This search concerns Sc3Al2InN6 (Cm): which biaxial strain in the (001) plane brings its in-plane stress to -6.6 GPa, within 0.6 GPa? Each run is a calculation with SevenNet-l3i5 in SevenNet. The runs are restricted to the settings -1.5, -0.75, +0.75 and +1.5 %. Intermediate values cannot be computed.

The first run, at +1.5 %, gives 6.0 GPa.

The value obtained is too high. Physically, more stretching needs more tensile stress. The search accordingly proceeds to -0.75 %, with a result of -3.2 GPa.

Drawing a straight line through the last two results places the target at about -1.58 %. The run is made at -1.5 %, the nearest setting, and gives -6.7 GPa.

This value meets the tolerance, and no further runs are needed.